We seek a crystal with a formation energy of -0.4369 eV/atom, within 0.0500 eV/atom, among 14 crystals of space group R-3m that contain nickel. Each candidate is calculated in turn with PBEsol, using SIESTA 5.4.2. For each candidate the mean atomic mass is known in advance, as listed below.

```
candidate   mean atomic mass (u)
Co4NiSi10                  38.35
BaNi4O8                    38.47
Ga2NiPt4Re                145.58
CoNiO2                     37.41
Ti2NiRuSi2                 51.94
Ni3Cu2SbO8                 39.49
Hf2NiRuSi2                 95.49
Ta2NiRuSi2                 96.31
NiAg                       83.28
FeCo2Ni4                   58.35
Zr2NiRuSi2                 66.40
Ni3Ag2SbO8                 45.83
Li2Ni3SbO8                 31.41
AlNi                       42.84
```

Among crystals of space group R-3m that contain nickel, the mean atomic mass and the formation energy mostly rise together, according to earlier results. The search uses this relation.

The first candidate is Ni3Ag2SbO8. Its formation energy comes out as -0.7570 eV/atom.

The value falls short of the target, so the search moves to a higher mean atomic mass. The next candidate, Zr2NiRuSi2, has 66.40 u. It yields -0.3756 eV/atom.

Drawing a straight line through the two latest results gives a mean atomic mass of roughly 63.09 u. Among those left, FeCo2Ni4 lies nearest, at 58.35 u. It yields -0.0004 eV/atom.

With FeCo2Ni4, the value moved away from the target instead of toward it. The mean atomic mass does not account for everything. The search is continued. Since the result is too high, a candidate with a lower mean atomic mass is chosen. Ti2NiRuSi2 has a mean atomic mass of 51.94 u and gives -0.4156 eV/atom.

This crystal is therefore the one sought, and the search ends.